Goal: the biaxial strain in the (0001) plane at which Sc2GaInO6 (R3) has a band gap of 3.17 eV, within 0.01 eV. Calculations with LDA in CP2K. Runs are possible only at 0, +0.5, +1 and +1.5 %.

Start at 0 %, giving 3.30 eV. Since the first run already sat at an end of the range and came out too high, the search can only move the other way. +0.5 % gives 3.26 eV.

By a linear estimate the target lies at about +1.62 %. Next run at +1.5 %, the nearest setting: 3.17 eV. This is within tolerance, and the search ends after three runs.